### Selecting among crystals of the WC type by longitudinal speed of sound

Among 13 crystals of the WC type, one with a longitudinal speed of sound of 5.268 km/s, to within 0.100 km/s, is sought. Each candidate is calculated in turn with MACE-MPA-0 in MACE. Known values of the mean atomic mass for all candidates are given below.

| candidate | mean atomic mass (u) |
|---|---|
| CoAg | 83.4 |
| FePd | 81.1 |
| CuRh | 83.2 |
| WN | 98.9 |
| WC | 97.9 |
| CoCu | 61.2 |
| WP | 107.4 |
| TaCu | 122.2 |
| CrC | 32.0 |
| CoRh | 80.9 |
| NbC | 52.5 |
| MoC | 54.0 |
| ZrS | 61.6 |

Among crystals of the WC type, a higher mean atomic mass has mostly gone with a lower longitudinal speed of sound in earlier results. The search uses this to pick the next candidate.

First, CrC is calculated: 8.397 km/s. The result exceeds the target. CoAg, whose mean atomic mass is higher at 83.4 u, follows and gives 4.583 km/s. A straight line through the last two points suggests a mean atomic mass of about 74.2 u, so CoRh, with 80.9 u, is next. It gives 6.053 km/s. Since the value is above the target, CuRh is chosen for its higher mean atomic mass of 83.2 u. Its result is 5.241 km/s. The search ends with this crystal, which meets the target of 5.268 km/s after four runs.